The question is which of 9 crystals that contain tantalum has a refractive index of 2.232, within 0.030. I calculate the refractive index with PBEsol in the unnamed plane-wave code, one candidate at a time.

For each candidate, the minimum direct gap is known from earlier calculations:

| candidate | structure | minimum direct gap (eV) |
|---|---|---|
| LiTaCu2S4 | P-42m | 2.276 |
| ScTaPb2O6 | I4/m | 2.352 |
| LiTaCu2Se4 | P-42m | 1.935 |
| LiTaCu2Te4 | P-42m | 1.411 |
| Ba2ScTaO6 | Fm-3m | 3.113 |
| TaCu3S4 | P-43m | 2.299 |
| MgTa2O6 | C2/m | 4.488 |
| Ba3Ta2O8 | R-3m | 4.576 |
| KTaO3 | R-3 | 4.703 |

Earlier results for crystals that contain tantalum show that those with a larger minimum direct gap mostly have a lower refractive index. This relation guides the choice among the candidates. I began with Ba3Ta2O8. Its refractive index comes out as 1.943. Below the target, so next comes Ba2ScTaO6, whose minimum direct gap is smaller at 3.113 eV. It gives 2.238. The result meets the target value 2.232, so this is the crystal I was looking for.